We search 9 crystals that contain iodine for one with a density of 4.336 g/cm³ within 0.200 g/cm³, calculating the density with PBE in VASP for one candidate at a time.

We list the known mean atomic mass of all candidates below.

```json
[
  {"candidate": "Lu3C2I", "structure": "P-3m1", "mean atomic mass (u)": 112.64},
  {"candidate": "Rb5ICl4", "structure": "P4/mmm", "mean atomic mass (u)": 69.60},
  {"candidate": "AuPTeI", "structure": "Pmc2_1", "mean atomic mass (u)": 120.61},
  {"candidate": "Ag2IBr", "structure": "Imma", "mean atomic mass (u)": 105.64},
  {"candidate": "RbNaHI", "structure": "P4mm", "mean atomic mass (u)": 59.09},
  {"candidate": "Ba2I2O", "structure": "Ibam", "mean atomic mass (u)": 108.89},
  {"candidate": "KI", "structure": "rock salt", "mean atomic mass (u)": 83.00},
  {"candidate": "Li4H3IO3", "structure": "P2_1/m", "mean atomic mass (u)": 18.70},
  {"candidate": "BaCu2PI", "structure": "I4mm", "mean atomic mass (u)": 84.46}
]
```

In earlier results for crystals that contain iodine, the density is mostly higher where the mean atomic mass is higher. This guides which candidate we examine next.

The search begins with KI, which yields 2.970 g/cm³. Since the result is too low, the next candidate has a higher mean atomic mass. For Ag2IBr (105.64 u), we obtain 6.489 g/cm³. The last two results place the target at a mean atomic mass of about 91.79 u on a straight line. Nearest among the remaining crystals is BaCu2PI (84.46 u), which gave 5.493 g/cm³. Search terminated without result. From the results so far and the search rule, the sought crystal should have a mean atomic mass between 83.00 u and 84.46 u. None of the untried candidates falls in this interval. Closest value obtained: 5.493 g/cm³, for BaCu2PI.